We are given 9 crystals that contain gallium. We look for one whose mean nearest-neighbour distance equals 2.06 Å to within 0.03 Å. Each candidate is calculated separately with r2SCAN in VASP. Each candidate's mean atomic mass is given below. These values are known before the search begins.

\begin{tabular}{lrr}
\hline
candidate & structure & mean atomic mass (u) \\
\hline
ScGaIn2O6 & R3 & 44.0 \\
Ga7InAs7P & Cm & 72.4 \\
Cr3Ga2Mo3 & R32 & 72.9 \\
AlGaSbN & Pmm2 & 58.1 \\
GaIn4BP6 & Cm & 60.5 \\
AlGaSe2 & I4/mcm & 63.7 \\
SrLi3GaTe4 & P-43m & 76.5 \\
LuGaO3 & R3m & 58.5 \\
Sc5ZrGaTe2 & Amm2 & 71.2 \\
\hline
\end{tabular}

Earlier results for crystals that contain gallium show a trend. Those with a higher mean atomic mass mostly have a larger mean nearest-neighbour distance. We use this to guide the choice.

We start with SrLi3GaTe4. The calculation gives 2.78 Å. The result exceeds the target. The next candidate should have a lower mean atomic mass. We take LuGaO3, whose mean atomic mass is 58.5 u, and obtain 2.08 Å. The crystal LuGaO3 satisfies the target of 2.06 Å with 2.08 Å. The search used two runs.